The aim is to find the biaxial strain in the (10-10) plane that brings the minimum direct gap of AlN (wurtzite) to 4.138 eV, within 0.010 eV. We answer this with PBEsol in GPAW. The available settings are limited to -1.6, -0.8, 0, +0.8 and +1.6 %.

The search begins at 0 %, which gives 4.076 eV.

The result lies below the target, so we probe +0.8 % to see which way the value moves. This run gives 4.011 eV.

A linear estimate from the last two runs places the target near −0.76 %. We run the closest available setting, −0.8 %, and obtain 4.132 eV.

With 4.132 eV at −0.8 %, the target of 4.138 eV is met.